## Which value of the biaxial strain in the (100) plane brings BaTiO3 (Amm2) to the wanted band gap

My goal was a band gap of 1.99 eV for BaTiO3 (Amm2), within 0.02 eV, by adjusting the biaxial strain in the (100) plane. I did the calculations in VASP at the PBEsol level. Runs are possible only at -2, -1, 0, +1 and +2 %.

Starting at 0 %, I got a value of 2.10 eV. The value was above the target. Since a single run doesn't show the direction, I made a second one at −2 %, which gave 1.88 eV. From a linear estimate based on the last two results, the target should lie near −1.0 %. I ran the closest available setting, −1 %, and got 1.99 eV. This is close enough to 1.99 eV, and the search ended with that run.